# Determination of the biaxial strain in the (001) plane required for a target minimum direct gap in LiI (rock salt)

The minimum direct gap of LiI (rock salt) was calculated with Quantum ESPRESSO at the PBEsol level for several values of the biaxial strain in the (001) plane, until a value of 4.413 eV was reached within 0.005 eV. The search is limited to the values -3, -2, -1 and 0 %, at which calculations can be performed.

The search was started at 0 %, where 4.349 eV was found. The first run was performed at an end of the range of settings and fell short of the target. The remaining candidates therefore lay on one side only, and the calculation was repeated with −2 %, giving 4.410 eV. With this value, the target is reproduced within the tolerance, and the search was terminated.